## Solution: the pressure needed for a given density of GdMgHgPt (F-43m)

At which pressure does the density of GdMgHgPt (F-43m) reach 11.379 g/cm³, within 0.030 g/cm³? Calculations with MACE-MPA-0 in MACE answer this. Only the settings 0, 1.5, 3 and 4.5 GPa are available for the runs, so the answer has to be one of these.

At 0 GPa, the first calculation gives 11.181 g/cm³.

It is known that pressure raises the density. Since the value so far is too low, this points the search toward 3 GPa, and that setting gives 11.575 g/cm³.

The linear estimate from the last two runs is about 1.5 GPa. The closest setting we can use is 1.5 GPa, and there the result is 11.387 g/cm³.

This is within the tolerance of the target, so the search ends here.